Which of 10 crystals of space group Cm has a maximum zone-centre phonon frequency without LO shift of 853.9 cm⁻¹, within 20.0 cm⁻¹? The maximum zone-centre phonon frequency without LO shift is calculated with PET-MAD-S 1.6 in UPET, one candidate at a time.

The table below lists the bulk modulus of each candidate, taken from earlier calculations.

```
candidate    bulk modulus (GPa)
AlInBAs3                     76
Mg10Al3Cd                    45
Ge4Sn3Te6Se                  28
YGaN2                       129
Si7Ge5                       80
Si3PbC4                     177
Nb6AsP5                     167
Al3GaIn2P6                   75
In4AsP3                      63
AlIn2As2P                    63
```

In earlier results for crystals of space group Cm, crystals with a higher bulk modulus mostly show a higher maximum zone-centre phonon frequency without LO shift, and the candidates are chosen accordingly. For the first candidate, Mg10Al3Cd, the result is 315.6 cm⁻¹. Si3PbC4 follows, as its bulk modulus of 177 GPa is higher and the last result was too low. The result is 856.1 cm⁻¹. The search is complete, since this crystal's result is within the tolerance.